A sequence of runs with PBEsol in the unnamed code is carried out to identify the biaxial strain in the (0001) plane at which the mean nearest-neighbour distance of PdTe2 (CdI2 type) equals 2.7212 Å within 0.0020 Å. The settings considered here are restricted to 0, +1, +2 and +3 %.

A first calculation at +2 % gives 2.7153 Å. It is known that stretching a crystal usually moves its atoms apart. With the current value too low, the calculation was therefore repeated at +3 %, which yielded 2.7253 Å. Between the neighbouring settings +2 % and +3 %, the computed values pass the target of 2.7212 Å, but neither is within the tolerance. The smallest deviation is found for +3 %, at 2.7253 Å. Interpolating linearly between the two gives an estimate of about +2.6 % for the target.